At which thickness of a hydrogen-capped film with (110) faces does C (diamond) have a band gap of 3.044 eV, to within 0.030 eV? We address this with HSE06@PBE calculations in GPAW. The geometries used here come from an earlier relaxation with PBEsol. The set of possible settings was limited to 3.8, 5, 6.3 and 7.5 Å.

We begin at 3.8 Å. The result is 3.590 eV.

Since the first setting lies at one end of the range, a result that is too high leaves only one side open. The search moves to 6.3 Å. This run gives 3.028 eV. The result falls within the tolerance. In total, the search took two runs.